Calculations (PBE, GPAW 26.7.0) are used to find at which share of Ag replaced by Au the volume per atom of MgAg (CsCl type) equals 18.213 Å³, to within 0.020 Å³. Calculations can be carried out at 0, 25, 50, 75 and 100 % and at no other settings.

A first run at 100 % gives 18.065 Å³.

With the first value too low and the first setting already at the edge of the range, all remaining candidates lie on one side. The run at 75 % followed, giving 18.115 Å³.

A straight line through the last two runs reaches the target at about 26 %. The nearest available setting, 25 %, gives 18.348 Å³.

The linear estimate is about 54 %. Nearest setting: 50 %. Result: 18.224 Å³.

The result lies within the tolerance of the target, so the search was ended after four runs.